Search over the biaxial strain in the (0001) plane for Sc2TiGeO6 (R3), target volume per atom 11.61 Å³, tolerance 0.01 Å³. Method PET-OMAD-S+D3(BJ), program UPET. Available settings for the runs: -1, 0, +1 and +2 %. No other values can be run.

First run at 0 %: 11.44 Å³. So far the value is too low. The next run uses +1 %, chosen because stretching a crystal usually gives it more volume. It gives 11.52 Å³. The last two runs, joined by a straight line, put the target near +2.1 %. At +2 %, the nearest setting, the result is 11.61 Å³. That meets the target 11.61 Å³ within tolerance. Search stopped after three runs.